We seek, among 14 films with (11-20) faces, one whose ionisation energy is 5.087 eV within 0.060 eV, calculating the ionisation energy of one candidate at a time with HSE06 in VASP. Structures: relaxed with PBE before these calculations. The table lists the band gap of each candidate as obtained in earlier calculations.

```
candidate           crystal structure                    film  band gap (eV)
NaScTeS(11-20)                    R3m                   6.0 Å          1.909
SiGe5(11-20)                     P3m1         6.0 Å, H-capped          1.972
YAl3N4(11-20)                    P3m1                   6.5 Å          3.184
MgCdS2(11-20)                    P3m1                   6.2 Å          3.551
Al2PN(11-20)                     P3m1                  10.5 Å          1.806
In6BiSb3As2(11-20)                  –  7 Å, As at the surface          0.800
Sr4N2ClF(11-20)                     –  8 Å, Cl at the surface          1.408
Hg3TeSeS(11-20)                  P3m1                   4.5 Å          1.943
Mg4TeSe3(11-20)                   R3m                   6.5 Å          3.142
CdHgTeSe(11-20)                   R3m                   6.8 Å          1.771
AlGa2B2P5(11-20)                  R3m                   7.2 Å          1.662
AlIn2SbAs2(11-20)                P3m1                   4.4 Å          2.166
Al2CS(11-20)                      R3m                   5.2 Å          0.764
Ba2ScTaS6(11-20)                  R-3                  10.6 Å          1.660
```

In earlier results for films with (11-20) faces, the ionisation energy is mostly higher where the band gap is larger. This is used to select among the candidates. Run 1, YAl3N4(11-20): 5.257 eV. Since the last result is too high, the next candidate has a smaller band gap: Mg4TeSe3(11-20), at 3.142 eV, giving 6.249 eV. Against the rule of thumb, Mg4TeSe3(11-20) moved the result away from the target. Band gap alone does not decide, and the search goes on. Since the last result is too high, the next candidate has a smaller band gap: AlIn2SbAs2(11-20), at 2.166 eV, giving 5.599 eV. The last two results, joined by a straight line, place the target near a band gap of 1.397 eV. Sr4N2ClF(11-20), with 1.408 eV, comes nearest and gives 2.933 eV. A straight line through the last two results puts the target at a band gap of about 2.020 eV. Nearest among those left: SiGe5(11-20) (1.972 eV), which gives 5.103 eV. This crystal is the one sought, and the search ends.